A worked search through crystals that contain yttrium for a given longitudinal speed of sound

The task is to find which of 9 crystals that contain yttrium has a longitudinal speed of sound of 8.41 km/s, within 0.10 km/s. For this, the longitudinal speed of sound of one candidate after another is calculated with SevenNet-l3i5, using SevenNet. The volume per atom of each candidate is known from earlier calculations and is listed in the following table.

```
candidate  structure  volume per atom (Å³)
Y2ScAl2N5        R3m                 14.44
La2YAu3O6       C2/m                 18.85
Y3AlN4            Pm                 15.85
YCr2B6          Immm                  9.20
YSc2In2N5         P1                 12.85
YSc2InN4      I4/mmm                 12.84
YSc4AlN6        C2/m                 11.65
YSc2N3        P2_1/m                 12.66
YNiRh4          Cmmm                 16.63
```

In earlier results for crystals that contain yttrium, crystals with a larger volume per atom mostly showed a lower longitudinal speed of sound. Candidates are therefore picked with this trend in mind. The calculation is first made for YSc2InN4, giving 7.38 km/s. The value is too low. The next candidate is therefore YSc4AlN6, whose volume per atom of 11.65 Å³ is smaller, and 8.79 km/s is found for it. By a linear estimate through the last two points, a volume per atom of about 11.97 Å³ would be needed. Of the candidates not yet calculated, YSc2N3 comes nearest, at 12.66 Å³, and its result is 8.38 km/s. The target, 8.41 km/s, is met within the tolerance, so the search ends with this crystal after three runs.